## Finding the pressure that gives ZrTi2Pb3O9 (Cmmm) the wanted volume per atom

We look for the pressure that gives ZrTi2Pb3O9 (Cmmm) a volume per atom of 13.30 Å³, within 0.02 Å³. Each run is a MACE-MPA-0 calculation in MACE. The available settings are 0, 1.5, 3 and 4.5 GPa. No other values can be used.

The search starts at 0 GPa, with a result of 13.43 Å³. With 1.5 GPa we get 13.29 Å³. We chose this setting because the last value was too high and pressure lowers the volume per atom. That meets the target of 13.30 Å³. No more runs are needed.